The question is at which pressure the minimum direct gap of GaAs (zinc blende) reaches 0.71 eV. A tolerance of 0.03 eV is allowed. Calculations with PBEsol in VASP answer it. Only the following settings can be computed: 0, 1.5, 3 and 6 GPa.

The search begins at 0 GPa. This gives 0.43 eV.
An extreme setting was tried first. The value there is too low. Only one direction is left open. Setting 1.5 GPa is run next. It yields 0.58 eV.
From the last two runs, a straight line gives about 2.8 GPa. We take 3 GPa, the nearest setting. It returns 0.73 eV.
This is close enough. The search is complete after three runs.